We want the volume per atom of B6AsP2N3 (Cm) to come to 9.34 Å³, within 0.02 Å³, by changing the biaxial strain in the (001) plane. Calculations with MACE-MPA-0 in MACE show when it does. Only the settings 0, +1, +2 and +3 % are available for runs.

A first run at 0 % gives 9.22 Å³.

The value is too low. Since stretching a crystal usually gives it more volume, the next setting to try is +1 %, which gives 9.35 Å³.

So the answer is +1 %, where the result is 9.35 Å³. That took two runs.

For exactly 9.34 Å³, interpolation between the runs gives about +0.92 %.